## Locating the biaxial strain in the (0001) plane at which GaIn3O6 (R3) attains a given mean nearest-neighbour distance

To establish the biaxial strain in the (0001) plane that gives GaIn3O6 (R3) a mean nearest-neighbour distance of 2.0356 Å (tolerance 0.0010 Å), a series of PBEsol calculations was performed with VASP. Runs are available at -2.4, -1.6, -0.8 and 0 % and at no other settings.

An initial calculation at 0 % returned 2.0497 Å. The value obtained so far was too high. Since stretching a crystal usually moves its atoms apart, the next run used −0.8 %, which gave 2.0425 Å. The last two results, joined by a straight line, point to about −1.57 %. A calculation at the nearest available setting, −1.6 %, gave 2.0356 Å. With this value inside the tolerance, the search was concluded.